This search goes through 11 point defects in crystals that contain oxygen looking for a change in volume per atom of −1.19 % within 0.10 %. The change in volume per atom of each candidate comes from a separate N12 calculation in VASP.

Here is the distance to the site's neighbours for each candidate, as found in earlier calculations.

| candidate | crystal structure | defect | mean distance to neighbours (Å) |
|---|---|---|---|
| CoPdO2 | R-3m | 14.3% Fe | 1.87 |
| Ca3SnO | Pm-3m | Sb-doped, cell of 40 atoms | 3.39 |
| TaInO4 | P2/c | Zn-doped, cell of 24 atoms | 2.13 |
| In2O3 | R-3c | 3.57% Au | 2.22 |
| BaNiO3 | P6_3mc | Co-doped, cell of 30 atoms | 1.87 |
| Ba2NbFeO6 | Fm-3m | Ta-doped, cell of 40 atoms | 1.98 |
| PbO2 | Pa-3 | Sb-doped, cell of 24 atoms | 2.02 |
| InAgO2 | R-3m | Hg-doped, cell of 28 atoms | 2.34 |
| BaSrCa2Sb2O | I4mm | S-doped, cell of 35 atoms | 2.68 |
| Ca3SiO | Imma | Bi-doped, cell of 40 atoms | 3.37 |
| ZrSiO4 | I4_1/amd | B-doped, cell of 48 atoms | 1.47 |

Previous results for point defects in crystals that contain oxygen show change in volume per atom mostly increasing with distance to the site's neighbours, so the candidates are chosen with that in mind.

First up is Ta-doped Ba2NbFeO6. The calculation gives a change in volume per atom of 0.05 %. That is too high, so we move to a crystal with a smaller distance to the site's neighbours: B-doped ZrSiO4, at 1.47 Å. It gives −1.24 %. The result lies within the tolerance, which makes this crystal the answer.